Calculations with PBE in Quantum ESPRESSO were used to find the thickness of a film with (10-10) faces giving Co2Pd (P6_3/mmc) a density of states near the Fermi level of 1.276 states/eV per atom, within 0.006 states/eV per atom. Runs were possible only at the following settings: 3.6, 7.2, 10.9 and 14.5 Å.

The search began at 14.5 Å, which gave 1.260 states/eV per atom. After the first run at an extreme setting gave a value that was too low, the search was limited to settings on one side. The result for 7.2 Å was 1.395 states/eV per atom. With the target between the values at 7.2 Å and 14.5 Å, the next run was placed at 10.9 Å. It gave 1.274 states/eV per atom. This was within the tolerance, and the search ended after three runs.